Share of Ca replaced by Sr as a control on the lattice parameter a of Ca (fcc)

We search for the share of Ca replaced by Sr that brings the lattice parameter a of Ca (fcc) to 5.7885 Å, with a tolerance of 0.0300 Å. Each run uses PBE in CP2K. Only the settings 0, 25, 50, 75 and 100 % are available for runs.

At 75 %, the first calculation yields 5.9124 Å. Too high, but a single point does not tell the direction. The second run, at 50 %, gives 5.7845 Å. This meets the target of 5.7885 Å within the tolerance, and the search stops. Between the runs, the value of 5.7885 Å itself is reached at roughly 50.8 %.